### Searching point defects in crystals that contain selenium for a given change in volume per atom

The aim is to find, among 9 point defects in crystals that contain selenium, a crystal whose change in volume per atom is 2.331 % to within 0.100 %. Candidates were calculated one after another using r2SCAN+D3(BJ) in the unnamed code. The following table lists the distance to the site's neighbours of each candidate, taken from earlier calculations.

```
candidate     crystal structure                      defect  mean distance to neighbours (Å)
Mo4Se5S3                     Cm  Sb-doped, cell of 24 atoms                           2.6309
Zr2Hf3Se10                P-3m1   P-doped, cell of 45 atoms                           2.5401
Cd3TeSe2                   P3m1                     12.5% P                           2.4886
NbW2MoSe8                  P3m1  Sb-doped, cell of 48 atoms                           2.6615
Ga2AgAsSe2                I-4m2  Ge-doped, cell of 30 atoms                           2.5087
Mg2Cd3Te3Se2                 Cm  Sb-doped, cell of 30 atoms                           2.7617
Pt5Te2Se8                 P-3m1   P-doped, cell of 45 atoms                           2.4163
MoSe2                  P6_3/mmc  Hf-doped, cell of 24 atoms                           2.6015
Ga3InTeSe3                 P3m1                    16.7% Bi                           2.7946
```

For point defects in crystals that contain selenium, earlier results indicate that the change in volume per atom is mostly larger where the distance to the site's neighbours is larger. The choice of candidates follows this tendency.

1. For Sb-doped Mg2Cd3Te3Se2, the first candidate, the calculated change in volume per atom is -0.229 %.
2. The value lies below the target. Ga3InTeSe3 with 16.7% Bi, whose distance to the site's neighbours is larger at 2.7946 Å, is therefore calculated next and gives 2.358 %.

This crystal meets the target within the tolerance and is the one sought.